In this example we search for a value of the pressure. At that value, the density of ZnSiN2 (P-6m2) should be 4.53 g/cm³, give or take 0.02 g/cm³. We use r2SCAN+D3(BJ) in VASP for every run. Only the following settings can be chosen for a run: 0, 3, 6 and 12 GPa.

First we try 0 GPa. We obtain 4.43 g/cm³. The current value is too low. Here the physics helps, since pressure raises the density. The next setting is therefore 3 GPa. It gives 4.54 g/cm³. This result is within the tolerance. No more runs are needed.